**Finding the pressure that gives Re (hcp) the wanted lattice parameter c**

Goal: find the pressure at which the lattice parameter c of Re (hcp) is 4.4472 Å, give or take 0.0020 Å. The calculations are done with EAM in LAMMPS 22 Jul 2025. The available settings are 0, 2.5, 5, 7.5 and 10 GPa, and no others can be run.

The first result, at 5 GPa, is 4.4373 Å. Given that pressure usually shortens the lattice parameters, and with the last value too low, the search moves on to 0 GPa. That run gives 4.4560 Å.

The last two runs, joined by a straight line, point to about 2.4 GPa. So we take 2.5 GPa, the closest available setting, which gives 4.4465 Å. With that, the result is inside the tolerance and no further runs are needed.